Calculations with r2SCAN in GPAW 26.7.0 were used to find which of 13 crystals that contain sodium has an elastic constant C13 of 39 GPa, within 1 GPa. We calculated one candidate at a time. The table below lists the formation energy of each candidate, taken from earlier calculations.

```
candidate   structure  formation energy (eV/atom)
NaAlSe2         I-42d                      −1.229
Na3Sb        P6_3/mmc                      −0.571
NaAlTe2         I-42d                      −0.837
NaPb           P4/mmm                      −0.230
Na2CdSiS4       I-42m                      −1.049
NaCuS          P4/nmm                      −0.776
NaCuSe         P4/nmm                      −0.722
NaGaSe2         I-42d                      −1.018
NaMg2AlSe4      I-42m                      −1.334
NaAlCd2Te4      I-42m                      −0.685
NaCuAs       P6_3/mmc                      −0.289
NaAgSe         P4/nmm                      −0.654
NaAuTe       P6_3/mmc                      −0.619
```

For crystals that contain sodium, earlier results indicate that the elastic constant C13 is mostly lower where the formation energy is higher. The choice of candidates follows this trend.

1. Na2CdSiS4 was calculated first and gave an elastic constant C13 of 30 GPa.
2. The value was too low. The next candidate, NaMg2AlSe4, has a lower formation energy of −1.334 eV/atom, and it gave 39 GPa.

It is therefore the crystal that was looked for. The search required two runs.